We want to find, among 12 films with (110) faces, one with an ionisation energy of 6.3 eV, give or take 0.1 eV. I calculate the ionisation energy with LDA in GPAW for one candidate after the other. These values were computed on structures that had already been relaxed with r2SCAN.

We already have the band gap of each candidate from earlier calculations. I have listed them here:

<table>
<tr><th>candidate</th><th>crystal structure</th><th>film</th><th>band gap (eV)</th></tr>
<tr><td>SiGe(110)</td><td>zinc blende</td><td>21.8 Å, H-capped</td><td>0.8</td></tr>
<tr><td>ZnO(110)</td><td>zinc blende</td><td>9.7 Å</td><td>1.1</td></tr>
<tr><td>ZnS(110)</td><td>zinc blende</td><td>7.6 Å</td><td>2.3</td></tr>
<tr><td>TiCoBi(110)</td><td>half-Heusler</td><td>8.4 Å</td><td>0.3</td></tr>
<tr><td>Cs2PtH3F3(110)</td><td>Fmm2</td><td>12.4 Å</td><td>2.3</td></tr>
<tr><td>BAs(110)</td><td>zinc blende</td><td>22.0 Å</td><td>0.2</td></tr>
<tr><td>SnC(110)</td><td>zinc blende</td><td>10.8 Å, H-capped</td><td>1.6</td></tr>
<tr><td>SrCaTe2(110)</td><td>P4/mmm</td><td>16.2 Å</td><td>1.7</td></tr>
<tr><td>TiO2(110)</td><td>rutile</td><td>13.0 Å</td><td>2.0</td></tr>
<tr><td>ZnSe(110)</td><td>zinc blende</td><td>12.0 Å</td><td>1.5</td></tr>
<tr><td>AlAs(110)</td><td>–</td><td>12 Å, As at the surface</td><td>1.0</td></tr>
<tr><td>Pb2SeS(110)</td><td>P4/mmm</td><td>12.0 Å</td><td>1.1</td></tr>
</table>

In earlier results for films with (110) faces, the ones with a larger band gap were mostly also the ones with a higher ionisation energy, and that guided the order of the search.

The first calculation, for SrCaTe2(110), gave 4.7 eV. Since the result is below the target, I moved to a larger band gap and took ZnS(110) (2.3 eV), which gave 6.3 eV. That matches the target of 6.3 eV within the tolerance, so this is the crystal I was looking for. It took two runs to find it.